Which of 11 crystals that contain platinum has a longitudinal speed of sound of 5.02 km/s, within 0.06 km/s? We calculate the longitudinal speed of sound with EAM in LAMMPS, one candidate at a time.

The table below lists the volume per atom for every candidate, taken from earlier calculations.

| candidate | structure | volume per atom (Å³) |
|---|---|---|
| Co2Ni2PdPt3 | Amm2 | 12.800 |
| Ni2PdPt | I4/mmm | 12.764 |
| Co2NiPt5 | I4/mmm | 13.380 |
| Ag3Au2Pt | C2 | 16.210 |
| Fe2Co6Ni6PdPt | I-42m | 11.479 |
| Fe7NiPt8 | Cmmm | 12.811 |
| Ag2Au2Pt | P2/c | 16.311 |
| AlCuPt2 | P3m1 | 14.272 |
| CoCu5Pt | Cm | 11.709 |
| CoNi6Pt | Fm-3m | 11.129 |
| Pd3Pt2 | C2/m | 14.702 |

The choice of the next candidate follows a trend seen in earlier results for crystals that contain platinum: a larger volume per atom mostly comes with a lower longitudinal speed of sound.

The first candidate is Ag2Au2Pt, and its longitudinal speed of sound comes out as 3.48 km/s. This result is too low, so we turn to a crystal with a smaller volume per atom: CoNi6Pt, whose volume per atom is 11.129 Å³. It gives 5.15 km/s. The last two results, joined by a straight line, point to a volume per atom of about 11.532 Å³. Of the candidates left, Fe2Co6Ni6PdPt (11.479 Å³) comes closest, and its calculation returns 5.02 km/s. Here the result agrees with the target of 5.02 km/s, which identifies this crystal as the one sought.